**Finding the biaxial strain in the (001) plane that gives W3Mo3B2P2 (Amm2) a chosen in-plane stress**

At which biaxial strain in the (001) plane does the in-plane stress of W3Mo3B2P2 (Amm2) reach −4.9 GPa, within 0.9 GPa? Calculations with PBEsol in GPAW answer this. Calculations are available only at the following settings: -2, -1, +1 and +2 %.

A first run at +2 % yields 8.4 GPa. The value so far is too high. Since more stretching needs more tensile stress, the next setting should lie on the side this indicates, so we try −1 %. It gives −4.5 GPa. This is within the tolerance of the target, so the search ends here.